The aim is to find the pressure at which the density of CuAgCl2 (P-4m2) reaches 4.86 g/cm³, within 0.02 g/cm³. This is determined from PBEsol calculations in GPAW 26.7.0. The available settings are limited to 0, 1, 2, 3 and 4 GPa.

The search begins at 0 GPa, which gives 4.63 g/cm³.

The value so far is too low. Since pressure raises the density, the next setting is 2 GPa, which gives 4.85 g/cm³. This run is within the tolerance. No further settings are tried.